At which biaxial strain in the (001) plane does the in-plane stress of MnCoNi6 (P4/mmm) reach 2.08 GPa, within 0.40 GPa? This is answered with PBEsol calculations in VASP 6.6.1. The accessible settings are limited to -1.6, -0.8, +0.8 and +1.6 %, and no intermediate values can be run.

A first run at -0.8 % yields -2.30 GPa. At this stage the value is too low. Given that more stretching needs more tensile stress, +1.6 % is the setting to try next, and it gives 3.92 GPa. Drawing a straight line through the last two results points to about +0.89 %. At +0.8 %, the nearest setting available, the result is 2.06 GPa. The search is complete, since this value is within the tolerance.

For reference, the complete set of runs is collected here in the order they were made.

| strain (%) | in-plane stress (GPa) |
|---|---|
| -0.8 | -2.30 |
| 1.6 | 3.92 |
| 0.8 | 2.06 |